### Screening of crystals with the fcc structure for a wanted elastic constant C12

Which of 10 crystals with the fcc structure has an elastic constant C12 of 47.6 GPa, within 6.0 GPa, is determined with PBEsol in GPAW, the elastic constant C12 being calculated for one candidate at a time. For each candidate, the mean nearest-neighbour distance from earlier calculations is shown in the table.

| candidate | mean nearest-neighbour distance (Å) |
|---|---|
| Pb | 3.4822 |
| Ca | 3.8603 |
| La | 3.6200 |
| Au | 2.8992 |
| Rh | 2.6805 |
| K | 4.6367 |
| Hf | 3.1303 |
| Ba | 4.3671 |
| Li | 3.0648 |
| Cs | 5.3709 |

The choice is guided by earlier results for crystals with the fcc structure, in which those with a larger mean nearest-neighbour distance mostly have a lower elastic constant C12.

For Ba, taken first, the elastic constant C12 is found to be 7.8 GPa. The value lies below the target. The next candidate, Ca, has a smaller mean nearest-neighbour distance (3.8603 Å) and yields 15.7 GPa. Too low a value is obtained, so the search moves to a smaller mean nearest-neighbour distance. For Pb, with 3.4822 Å, the result is 44.1 GPa. This crystal matches the target of 47.6 GPa, and the search is stopped.